We have 10 crystals that contain magnesium and want the one whose density is 3.99 g/cm³, within 0.08 g/cm³. Each candidate gets its own HSE06 calculation in the unnamed code, one after another.

We already know the mean atomic mass of all the candidates:

\begin{tabular}{lrr}
\hline
candidate & structure & mean atomic mass (u) \\
\hline
MgCdTe2 & P-3m1 & 98.0 \\
MgScCu2 & Heusler & 49.1 \\
MgCdSe2 & P-3m1 & 73.7 \\
MgZn2P2 & P-3m1 & 43.4 \\
Mg2CdHg2Te5 & Imm2 & 120.0 \\
Y3Mg2Al & P-3m1 & 57.1 \\
Mg2AlCuSe4 & I-42m & 56.9 \\
Mg2GeSnS6 & R3 & 43.2 \\
MgGeAs2 & I-42d & 61.7 \\
MgAs2O6 & C2/m & 30.0 \\
\hline
\end{tabular}

We lean on earlier results for crystals that contain magnesium here, which show that those with a higher mean atomic mass mostly also have a higher density.

First up is Mg2GeSnS6, which gives 3.61 g/cm³. Since that is too low, Mg2AlCuSe4, with a higher mean atomic mass of 56.9 u, is next. Result: 3.91 g/cm³. This is the one we wanted, and the search ends after two runs.